How the strain along [010] under uniaxial stress can be chosen to give Ta5NbN6 (Cm) a required volume per atom

This section shows how the strain along [010] under uniaxial stress needed for a volume per atom of 11.474 Å³ in Ta5NbN6 (Cm) can be found by calculation. We accept a deviation of 0.009 Å³ and use PET-OMat-S in UPET. It should be kept in mind that runs are possible at -3, -2, -1 and 0 % and at no other settings.

To begin with, we try 0 %, and the result is 11.596 Å³.

The current value is too high. From physics we expect the following: stretching a crystal usually gives it more volume. Following this, we continue with −2 % and obtain 11.469 Å³. This is within the tolerance of the target, so the search ends here after two runs.